The question here is which strain along [010] under uniaxial stress brings the uniaxial stress of AlCo2Bi (P2_1) to −1.296 GPa within 0.100 GPa. It is answered with PBE calculations in VASP. The choice is limited to -1, -0.5, +0.5 and +1 %, because runs were possible only at these settings.

The search begins at −0.5 %, and the result there is −0.652 GPa. Up to this point the value was too high. It is known that more stretching needs more tensile stress, so the search moved to −1 % and obtained −1.316 GPa. This meets the target within the tolerance, which ended the search. By interpolation between the runs, exactly −1.296 GPa corresponds to about −0.985 %.